For GaAlN2 (R3m), the biaxial strain in the (0001) plane is sought at which the transverse speed of sound equals 4.847 km/s within 0.004 km/s. The search uses PBEsol as implemented in Quantum ESPRESSO 7.5. Only the settings -1.6, -0.8, 0, +0.8 and +1.6 % are available for these runs.

A first calculation at +1.6 % returns 4.882 km/s.

Next is 0 %, which gives 4.849 km/s. It was chosen because the first run, at an extreme of the range, gave a value above the target, so only one side of the range was left to search. With this the target of 4.847 km/s is met to within tolerance, and no further runs are needed.